At which pressure does the volume per atom of Ir (fcc) come to 13.93 Å³, within 0.05 Å³? This was determined from PBE calculations performed in the unnamed plane-wave code. Runs are available at -1, 0, 0.9, 2.1, 4.5, 9, 15, 22.5 and 30 GPa and at no other settings.

We began at 0 GPa, which yielded 14.50 Å³. The current result was too high, and given that pressure lowers the volume per atom, the appropriate next setting was 0.9 GPa. This run returned 14.46 Å³. The last two results, joined by a straight line, point to about 12.83 GPa. A calculation at the nearest available setting, 15 GPa, gave 13.94 Å³. The result is within the tolerance, and no further runs were needed. In total the search took three runs.

All of the runs discussed so far are collected in the following table, in the sequence in which they were performed.

```
pressure (GPa),volume per atom (Å³)
0,14.50
0.9,14.46
15,13.94
```